**A search among crystals of space group Cm that contain phosphorus for a chosen Young's modulus**

Among 15 crystals of space group Cm that contain phosphorus, I looked for one with a Young's modulus of 57.4 GPa, within 6.0 GPa, calculating the Young's modulus with SevenNet-l3i5 in SevenNet for one candidate at a time. Earlier calculations provide the formation energy for all of the candidates, which I list here.

| candidate | formation energy (eV/atom) |
|---|---|
| Ga2In2SbP3 | −0.24 |
| GaIn2As2P | −0.29 |
| Al3InSb2AsP | −0.28 |
| AlGa2In2As2P3 | −0.36 |
| Al6PN5 | −1.13 |
| AlGa5P5N | −0.38 |
| AlGa4SbAs3P | −0.34 |
| InPN2O | −0.51 |
| Ga4In4As3P5 | −0.30 |
| AlB5P6 | −0.38 |
| Ga5AsP4 | −0.40 |
| GaIn5SbAs4P | −0.22 |
| AlGa5P3N3 | −0.32 |
| Al3Ga3AsP5 | −0.52 |
| TaNbV2P4 | −0.83 |

The search was guided by a trend seen in earlier results for crystals of space group Cm that contain phosphorus, namely that a higher formation energy mostly comes with a lower Young's modulus.

Starting with AlGa5P3N3, I obtained a Young's modulus of 97.9 GPa. This value is too high. A higher formation energy was called for, so I chose GaIn5SbAs4P, at −0.22 eV/atom, which gave 56.7 GPa. This crystal is therefore the one sought, found after two runs.